# Which of the crystals that contain lead meets a target minimum direct gap

Target: a minimum direct gap of 0.968 eV, within 0.100 eV. Candidates: 14 crystals that contain lead. Method: LDA in FLEUR, one calculation per candidate. For the record, r2SCAN was used to relax the crystal structures before these values were calculated.

For every candidate, the mean atomic mass is known in advance, as the table shows.

```
candidate          structure  mean atomic mass (u)
ZrHfPb2O6              Fm-3m                    78
PbS                rock salt                   120
PbCl2                   Pnma                    93
PbTe               rock salt                   167
BaTi2PbO6             P4/mmm                    54
ZnPbS2                 P-4m2                    84
Pb2OF2                  Cmmm                    94
Pb2TeS                  R-3m                   144
Cs2SnPbBr6             Fm-3m                   107
HfPbO3      cubic perovskite                    87
KPbBr3      cubic perovskite                    97
PbF3                   Fm-3m                    66
PbCl2                 rutile                    93
Ta2PbBi2O9            I4/mmm                    81
```

For crystals that contain lead, earlier data suggest the mean atomic mass and the minimum direct gap mostly move in opposite directions: a higher mean atomic mass usually means a smaller minimum direct gap. This steers the search. For the first candidate, ZnPbS2, the calculated minimum direct gap is 1.418 eV. Too high, so the next pick has a higher mean atomic mass. That is KPbBr3, at 97 u, and it comes out at 1.501 eV. Contrary to the rule of thumb, KPbBr3 moved the result away from the target. Other factors besides mean atomic mass are at work, so the search continues. Since that is too high, PbS is run next for its higher mean atomic mass (120 u). It gives 0.300 eV. By a straight line through the two latest points, the target corresponds to a mean atomic mass of about 107 u. We pick Cs2SnPbBr6, at 107 u, and get 0.937 eV. That is a match, which ends the search after four runs.